The objective is a minimum direct gap of 1.24 eV for ZnTe (zinc blende), to within 0.01 eV, by adjusting the shear strain between [001] and [110]. Each run is a PBEsol calculation in VASP. Only the following settings can be evaluated: 0, +1.5, +3 and +4.5 %.

A first calculation at +3 % yields 1.13 eV. The result lies below the target. To establish the direction, a second run is carried out at 0 %, which yields 1.24 eV. This meets the tolerance, and the search is complete after two runs.